**Adjusting number of layers to reach a target ionisation energy for GaSe (P6_3mc)**

This section determines the number of layers for which the ionisation energy of GaSe (P6_3mc) is 6.7 eV within 0.1 eV. All runs use PBE0@PBE in GPAW 26.7.0. All structures used here had previously been relaxed with r2SCAN+D3(BJ). Runs are available at 1, 2, 3 and 4 layers and at no intermediate or further settings.

The first calculation is done at 2 layers and gives 6.2 eV. Because the value is too low and one point does not give the direction, the next run is at 1 layer. The result is 6.6 eV. The result is within the tolerance, which ends the search. In total, two runs were needed.